This section finds the biaxial strain in the (100) plane giving FeSbO2F2 (C2/c) a density of 4.800 g/cm³, within 0.010 g/cm³, using SevenNet-0 calculations in SevenNet. No runs are provided outside the set -1, 0, +1 and +2 %.

Starting value: 4.880 g/cm³ at +1 %. +2 % is chosen next. The value so far is too high, and stretching a crystal usually lowers its density. The run with +2 % gives 4.801 g/cm³. This is within the tolerance, and the search ends.